Calculations with GFN1-xTB, performed in tblite 0.8.0, are used to locate the biaxial strain in the (11-20) plane at which Zr3PtS8 (R-3m) has a band gap of 0.507 eV, within 0.005 eV. All structures entered the calculations already relaxed, the relaxation having been done with PBE. Calculations are available only at the following settings: -3, -2, -1 and 0 %.

The search begins at 0 %, where the result is 0.601 eV. With the extreme setting of the first run giving too high a result, every remaining candidate lay on a single side of it. Of these, -2 % was tried next, and the calculation returned 0.543 eV. On a linear estimate from the last two runs, the target lies near -3.2 %. The nearest setting on offer is -3 %, with a result of 0.507 eV. This meets the target within the tolerance, and three runs were needed in all.

The following table summarises each of these runs in turn, from the first to the last.

```
strain (%)  band gap (eV)
0                   0.601
-2                  0.543
-3                  0.507
```